My question here is which of 11 crystals that contain silicon reaches an elastic constant C33 of 118.93 GPa, with a tolerance of 10.00 GPa. I answered it by calculating candidates one after another with PET-MAD-S 1.6 in UPET. The following table summarises the mean nearest-neighbour distance of each candidate, taken from calculations carried out earlier.

\begin{tabular}{lrr}
\hline
candidate & structure & mean nearest-neighbour distance (Å) \\
\hline
Zr2Si3C5 & R3m & 1.9441 \\
Si7Ge2Sn7 & P3m1 & 2.5324 \\
Y3Ag3SiPb2 & P-62m & 2.8648 \\
HfSi4C5 & I-4 & 1.9111 \\
Pd6SiGe2 & P-6 & 2.5016 \\
SiGeSn6 & P-4m2 & 2.7096 \\
Si2C & P-3m1 & 1.9427 \\
Si4GeSn & P3m1 & 2.4149 \\
WMoSi4 & P4/nmm & 2.5796 \\
Ga3Pd4Si & R3 & 2.5183 \\
Si3Pb3N8 & R-3m & 1.9218 \\
\hline
\end{tabular}

Earlier results for crystals that contain silicon show that those with a larger mean nearest-neighbour distance mostly have a lower elastic constant C33. I use this to guide the choice of the next candidate.

For Si4GeSn, the first candidate, I obtain 153.55 GPa.

This is too high, so I turned to a crystal with a larger mean nearest-neighbour distance: Ga3Pd4Si, whose mean nearest-neighbour distance is 2.5183 Å. It gives 222.39 GPa.

Against the tendency I had assumed, Ga3Pd4Si moves the value away from the target. This shows that the mean nearest-neighbour distance does not determine everything. The search continues. As the value is too high, I went on to Y3Ag3SiPb2, whose mean nearest-neighbour distance of 2.8648 Å is larger. The calculation gives 127.58 GPa.

I stop here, since this crystal meets the target of 118.93 GPa.